Goal: find one of 13 elemental crystals with a Fermi velocity of 8.7 ×10⁵ m/s, within 0.5 ×10⁵ m/s. Candidates are calculated one by one with PBE+D4 in VASP 6.6.1.

Earlier calculations provide the volume per atom for all candidates, as listed here.

```
candidate,structure,volume per atom (Å³)
Cs,bcc,111.5
Sr,bcc,51.8
Rb,bcc,86.6
Al,fcc,15.8
S,R-3m,16.5
K,bcc,70.5
La,I4/mmm,35.1
Na,bcc,36.3
Ca,fcc,41.6
S,Pm-3m,16.5
Ca,I4/mmm,40.5
In,I4/mmm,26.1
Au,fcc,17.3
```

For elemental crystals, earlier results link the two properties. Those with a larger volume per atom mostly have a lower Fermi velocity. The next candidate is chosen on this basis.

1. First candidate: Cs. Result: 5.4 ×10⁵ m/s.
2. This is too low. So a crystal with a smaller volume per atom is next: Rb, with 86.6 Å³. It gives 7.4 ×10⁵ m/s.
3. A straight line through the last two results points to a volume per atom of about 70.4 Å³. So K, with 70.5 Å³, is next. This gives 8.5 ×10⁵ m/s.

This crystal is the match. The search took three runs.